## Picking a crystal from crystals of space group R32 that contain oxygen by its band gap

The task is to pick out, among 9 crystals of space group R32 that contain oxygen, one with a band gap of 1.252 eV, within 0.100 eV. Each candidate is calculated in turn with PBEsol in SIESTA 5.4.2. Each candidate's formation energy has been calculated before, and those values are collected below.

```json
[
  {"candidate": "Ga3InB4O12", "formation energy (eV/atom)": -2.1505},
  {"candidate": "GaCu3O3", "formation energy (eV/atom)": -0.5552},
  {"candidate": "SrZrAl2O6", "formation energy (eV/atom)": -3.1709},
  {"candidate": "SrAl2PbO6", "formation energy (eV/atom)": -2.4614},
  {"candidate": "BaZrAl2O6", "formation energy (eV/atom)": -3.0568},
  {"candidate": "GaAg3O3", "formation energy (eV/atom)": -0.4874},
  {"candidate": "LaLu2YO6", "formation energy (eV/atom)": -3.5411},
  {"candidate": "ScGaO3", "formation energy (eV/atom)": -2.8800},
  {"candidate": "GaIn3O6", "formation energy (eV/atom)": -1.7056}
]
```

Past results for crystals of space group R32 that contain oxygen suggest that a higher formation energy mostly comes with a smaller band gap. The search leans on that tendency when picking candidates.

1. The calculation begins with ScGaO3 and returns 3.689 eV.
2. Since the value is above the target, the search moves to a crystal with a higher formation energy, namely GaIn3O6 (-1.7056 eV/atom), which gives 1.253 eV.

That is within the tolerance, so this crystal is the one the search was looking for, found after two runs.